Sought is the one among 10 crystals that contain arsenic whose minimum direct gap equals 0.89 eV within 0.03 eV. Each candidate is calculated in turn with r2SCAN using GPAW. Before these calculations, all structures had been relaxed with PBEsol. The following table lists the known mean atomic mass of every candidate.

| candidate | structure | mean atomic mass (u) |
|---|---|---|
| KZnAs | P-6m2 | 59.8 |
| CaZn2As2 | P-3m1 | 64.1 |
| InAgAsCl | I2_12_12_1 | 83.3 |
| Ga3In3Sb2As4 | Cm | 91.4 |
| CuAsSe2 | R3m | 74.1 |
| Ga3In2As5 | C2 | 81.3 |
| AlGa3As2P2 | P3m1 | 56.0 |
| In2AsP | R3m | 83.9 |
| Ga5InAs6 | Cm | 76.1 |
| Al6AsP5 | P3m1 | 32.6 |

Earlier results for crystals that contain arsenic show that those with a higher mean atomic mass mostly have a smaller minimum direct gap. This guides the choice of candidates. Starting with CuAsSe2, the calculation gives 0.75 eV. The next candidate, CaZn2As2, has a lower mean atomic mass (64.1 u), as the last result was too low. It gives 0.92 eV. That is close enough to 0.89 eV, so the search stops after two runs.